# Crystals of two elements: finding a crystal by its band gap

Among 11 crystals of two elements, find one with a band gap of 5.82 eV to within 0.20 eV. Each candidate needs its own r2SCAN+rVV10 calculation in the unnamed code. The known values of mean atomic mass for the candidates are as follows.

```
candidate,structure,mean atomic mass (u)
CaCl2,P4_2/mnm,37.0
BeI2,Ibam,87.6
LuN,rock salt,94.5
GaSe,P-6m2,74.3
LaSi,Pnma,83.5
LaN,P6_3mc,76.5
ScF3,R-3c,25.5
ZrO2,Pca2_1,41.1
HfOs,CsCl type,184.4
HgTe,P3_121,164.1
Si3Mo5,I4/mcm,70.5
```

Among crystals of two elements, a higher mean atomic mass mostly goes with a smaller band gap. We use this to choose the next candidate. Start with ScF3. The calculated band gap is 7.42 eV. This is above the target. Next comes ZrO2, whose mean atomic mass is higher: 41.1 u. It gives 4.40 eV. A straight line through the last two results puts the target at a mean atomic mass of about 33.8 u. Of the candidates left, CaCl2 comes nearest, at 37.0 u, and it gave 5.88 eV. That is the crystal we wanted. It took three runs.